### The effective electron mass of crystals that contain lanthanum: locating a target value

Exercise: which of 17 crystals that contain lanthanum has an effective electron mass of 0.62 mₑ, within 0.05 mₑ? The effective electron mass is calculated with r2SCAN in VASP, one candidate at a time.

Each candidate's minimum direct gap is known from earlier calculations and is shown in the table.

| candidate | structure | minimum direct gap (eV) |
|---|---|---|
| La2LuAlO6 | P4/mmm | 1.63 |
| LaScGa2O6 | I-42m | 3.61 |
| KLaZr2O6 | P4/mmm | 3.80 |
| LaLuIn2O6 | I-42m | 2.85 |
| LaScCdO4 | I4mm | 2.06 |
| LiLaV2O7 | I-4m2 | 0.83 |
| La2Zr2O7 | Fd-3m | 4.53 |
| LaYMgO4 | I4mm | 3.33 |
| NaLaAsI | P4/mmm | 0.51 |
| LaAl2BiO6 | I-42m | 3.12 |
| La3AgSiS7 | P6_3 | 2.40 |
| LaMgAlO4 | Aem2 | 3.23 |
| La4LuSc3O12 | P-1 | 4.37 |
| La2AlBiO6 | C2/m | 3.37 |
| LaAl2BiO6 | Fm-3m | 2.70 |
| LaInO3 | Pnma | 3.48 |
| La2LuY3O9 | P3m1 | 4.56 |

For crystals that contain lanthanum, earlier results link the two properties: a larger minimum direct gap mostly comes with a larger effective electron mass. This tells us which candidate to try. We start with LaAl2BiO6 (Fm-3m). The result is 0.26 mₑ. We are too low. A crystal with a larger minimum direct gap should help. KLaZr2O6 has 3.80 eV and gives 0.60 mₑ. This crystal is the one we were looking for.